The aim was to find the biaxial strain in the (111) plane for which the band gap of TiCoSb (half-Heusler) equals 1.028 eV to within 0.005 eV. To this end, revPBE calculations were run with Quantum ESPRESSO. No runs can be carried out except at -3, -2, -1 and 0 %.

At −3 %, a value of 0.954 eV was obtained in the first run.

A value below the target was obtained in the first run, which used a setting at one end of the range. The search is therefore continued on the one remaining side, with −1 %. The result is 1.026 eV.

This lies within the tolerance, and the search is ended.